How the volume per atom of W2Mo (Fmmm) responds to strain along [010] under uniaxial stress

The aim is to find the strain along [010] under uniaxial stress at which the volume per atom of W2Mo (Fmmm) reaches 15.95 Å³, within 0.01 Å³. Calculations with PET-MAD-S 1.6 in UPET answer this. The set of possible settings was limited to -0.75, 0, +0.75 and +1.5 %.

Run one is at 0 %, with a result of 15.89 Å³. The value obtained so far is too low. Since stretching a crystal usually gives it more volume, the search moves to +0.75 %. This run gives 15.95 Å³. The target is reached at +0.75 %, with 15.95 Å³. In total, two runs were made.